The question addressed here is which biaxial strain in its plane brings the maximum zone-centre phonon frequency without LO shift of SnSeS (single layer) to 318 cm⁻¹, to within 1 cm⁻¹, and it is answered by a series of rev-vdW-DF2 calculations with CP2K 2026.2. The setup permits computations at -1.2, 0, +1.2 and +2.4 %, and no further settings are included in the series.

Starting at +1.2 %, we obtain 304 cm⁻¹.

Since the value is too low and a single point cannot indicate which way to proceed, a second run at 0 % follows. It gives 311 cm⁻¹.

Fitting a straight line to the last two results suggests a setting of about -1.2 %. The run at -1.2 %, which is closest to this estimate, gives 318 cm⁻¹.

The target of 318 cm⁻¹ is thus met within the tolerance, which concludes the search.